# The density of crystals of space group P-6m2 and the search for a target value

Which of 11 crystals of space group P-6m2 has a density of 4.45 g/cm³, within 0.40 g/cm³? To answer this, we run HSE06 calculations in the unnamed plane-wave code, one candidate at a time.

For every candidate, the mean atomic mass is already known. The table shows these values.

| candidate | mean atomic mass (u) |
|---|---|
| BaSrNi2S6 | 53.5 |
| NbRuGe | 88.9 |
| Mg4ZnNi3O8 | 29.2 |
| TaNb7N8 | 59.0 |
| MgCdTe2 | 98.0 |
| TaRuGe | 118.2 |
| BaSrO2 | 64.2 |
| W3MoN4 | 87.9 |
| Ir3Ru3W2 | 155.9 |
| LaAlGe | 79.5 |
| LaZnAl | 77.1 |

To choose the next candidate, I rely on earlier results for crystals of space group P-6m2: those with a higher mean atomic mass mostly have a higher density. The first candidate is TaRuGe, and its density is 12.98 g/cm³. This is above the target, so we pick a crystal with a lower mean atomic mass next: TaNb7N8, with a mean atomic mass of 59.0 u. It gives 9.36 g/cm³. To bring the result down, we look for a crystal with a lower mean atomic mass. Mg4ZnNi3O8, at 29.2 u, gives 4.38 g/cm³. The result falls within the tolerance, so this is the crystal the search is after.